This section concerns the pressure needed for the density of CdGeAsN (P3m1) to reach 6.02 g/cm³, within a tolerance of 0.01 g/cm³. I ran PBEsol calculations in SIESTA 5.4.2 at successive settings. Calculations can be carried out only at the following settings: 0, 1, 2 and 3 GPa.

The initial calculation at 0 GPa resulted in 5.80 g/cm³.

Given that pressure raises the density, and that the value so far was too low, the appropriate next setting was 2 GPa. At this setting I found 5.95 g/cm³.

The last two runs, joined by a straight line, point to about 2.9 GPa. At 3 GPa, the closest available setting, I obtained 6.01 g/cm³.

This is close enough to 6.02 g/cm³ to fall within the tolerance, so no further runs were needed.